**Adjusting pressure to reach a target static permittivity for LaAgO2 (R-3m)**

At which pressure does the static permittivity of LaAgO2 (R-3m) reach 10.43, within 0.07? I answer this with PBEsol calculations in the unnamed code. Runs are possible at 0, 2.5, 5 and 10 GPa, and at no settings outside this list.

At 0 GPa, the first calculation yields 11.88. Because the first run, at the end of the range, gave a value that was too high, I could only move in one direction. I chose 5 GPa and obtained 10.94. Drawing a straight line through the last two points, I expect the target at about 7.7 GPa. The run at 10 GPa, the nearest setting, gives 10.44. With 10.44 at 10 GPa, the target of 10.43 is reached within tolerance after three runs.